The aim is to find, among 13 crystals of space group P4/mmm, a crystal whose formation energy is -0.89 eV/atom to within 0.09 eV/atom. Each candidate is calculated in turn with LDA using VASP.

For each candidate, the mean nearest-neighbour distance is known from previous calculations and is shown below.

| candidate | mean nearest-neighbour distance (Å) |
|---|---|
| Zr2HfFe | 2.787 |
| Fe2Ni4SiGe | 2.444 |
| Rh2WMo | 2.703 |
| Ta3Al5W2 | 2.752 |
| RbLiPb2Cl6 | 2.976 |
| Sr2TaBiO6 | 2.212 |
| Al3RhRu2 | 2.553 |
| CoPd6Si | 2.659 |
| SrNbSeO2 | 2.296 |
| Nb2VMoSi8 | 2.580 |
| Al2CoIr | 2.481 |
| Ti2TaAl3 | 2.768 |
| YSc2InN4 | 2.254 |

Among crystals of space group P4/mmm, earlier results indicate that a larger mean nearest-neighbour distance usually goes with a higher formation energy. That trend is used to guide the search. First up is Ti2TaAl3, with a result of -0.36 eV/atom. The result is too high, so a crystal whose mean nearest-neighbour distance is smaller comes next. That is Nb2VMoSi8 (2.580 Å), which gives -0.53 eV/atom. That is too high, so the next candidate should have a mean nearest-neighbour distance that is smaller: Al2CoIr, with 2.481 Å. It gives -0.83 eV/atom. This is the one we were after, which ends the search after three runs.